## Tuning the minimum direct gap of CaSe (rock salt) by pressure

For CaSe (rock salt), the question was at which pressure its minimum direct gap would equal 2.741 eV, to within 0.009 eV. Runs with PBE+D3(BJ) in Quantum ESPRESSO were made to answer it. Runs could be performed only at 0, 2, 4 and 6 GPa.

At 2 GPa, the first run gave 2.866 eV. The value was too high. Since one run alone did not show which way to go, a second run followed at 0 GPa, giving 2.926 eV.

A linear estimate from the last two runs put the target at about 6.2 GPa, so the next run was made at the nearest available setting, 6 GPa. It gave 2.745 eV. The result lay within the tolerance of the target, so the search for 2.741 eV was complete after three runs.